**Searching crystals with the rock-salt structure for a wanted shear modulus**

Using SIESTA with PBEsol, we calculate the shear modulus of 9 crystals with the rock-salt structure one at a time until one comes within 2 GPa of 35 GPa. Earlier calculations give the formation energy of each candidate, as listed below.

| candidate | formation energy (eV/atom) |
|---|---|
| HgTe | -0.1453 |
| ZnTe | -0.1200 |
| SnS | -0.5551 |
| CaO | -3.1821 |
| AgCl | -0.4882 |
| CdTe | -0.2477 |
| ZrGe | -0.8226 |
| MgTe | -0.8592 |
| ZrC | -0.9951 |

Earlier work on crystals with the rock-salt structure suggests a helpful rule for them: where the formation energy is higher, the shear modulus is mostly lower. This guides the choice.

Our first calculation, for CaO, yields 82 GPa. Since the result is above the target, the next candidate should have a higher formation energy. We pick MgTe (-0.8592 eV/atom), which gives 34 GPa. That makes it the crystal the search was after, and it ends after two runs.